### Among crystals of space group Cc, one crystal with the wanted band gap

Which of 10 crystals of space group Cc has a band gap of 1.421 eV, within 0.090 eV? The band gap is calculated with WC in GPAW 26.7.0, one candidate at a time. Structural relaxation had been carried out earlier with r2SCAN, not with the method of these calculations.

The table below gives the known mean atomic mass of every candidate.

| candidate | mean atomic mass (u) |
|---|---|
| Si3GeSn2N8 | 36 |
| Hf2N2O | 80 |
| Ga3AsP2 | 58 |
| Ga2S3 | 47 |
| Cu2HgSiTe3Se | 102 |
| CdSnAsP | 84 |
| TaNb3P4 | 73 |
| CdPbAsP | 106 |
| Si5GeN8 | 23 |
| Ni3IrSi4 | 60 |

Within crystals of space group Cc, earlier data show that crystals with a higher mean atomic mass mostly have a smaller band gap. This is used to direct the search.

For the first candidate, Cu2HgSiTe3Se, the band gap is found to be 0.000 eV. The result falls short of the target, so the search turns to a lower mean atomic mass. With TaNb3P4, whose mean atomic mass is 73 u, the value is 0.000 eV. As the value is below the target, Si3GeSn2N8 is tried next, having a lower mean atomic mass (36 u). It yields 1.997 eV. Drawing a straight line through the two latest results gives a mean atomic mass of about 47 u. Ga2S3, with 47 u, is closest among those left and yields 1.662 eV. A linear estimate places the target at a mean atomic mass of about 55 u. Among the remaining candidates, Ga3AsP2 is nearest with 58 u, and its result is 1.305 eV. The search ends here without a match. On the results so far and the rule guiding the search, the sought crystal should have a mean atomic mass between 47 u and 58 u, but none of the untried candidates falls in that range. The nearest result was that of Ga3AsP2, at 1.305 eV.